**Searching among crystals of space group Cmmm for a given band gap**

Worked exercise: from a list of 9 crystals of space group Cmmm, identify one with a band gap of 1.970 eV, give or take 0.200 eV. The calculations use r2SCAN in Quantum ESPRESSO and are done one by one. All geometries were taken from earlier relaxations with PBE. The known mean atomic masses of the candidates are these.

| candidate | mean atomic mass (u) |
|---|---|
| ZrSi | 59.65 |
| AlCu2Pt | 87.29 |
| HfTiO4 | 48.39 |
| TaMo | 138.45 |
| MgZnBr4 | 68.22 |
| V2S5 | 37.45 |
| MgZnCl4 | 38.58 |
| MgZnF4 | 27.61 |
| NbW | 138.37 |

In earlier results for crystals of space group Cmmm, those with a higher mean atomic mass have mostly had a smaller band gap, so we choose candidates with this in mind. The search opens with NbW, which gives 0.000 eV. Since the value is too low, we choose AlCu2Pt, with a lower mean atomic mass of 87.29 u, and obtain 0.000 eV. The target has not been reached, and so the next choice is HfTiO4, with a lower mean atomic mass (48.39 u). This gives 2.568 eV. A linear estimate from the last two results points to a mean atomic mass of roughly 57.45 u. Among those not yet tried, ZrSi lies nearest with 59.65 u, and we obtain 0.000 eV. The search closes without a result. Both the rule used to choose candidates and the values computed so far point to a mean atomic mass in the interval from 48.39 u to 59.65 u, and no candidate left untested lies in it. Of the crystals examined, HfTiO4 came closest, at 2.568 eV.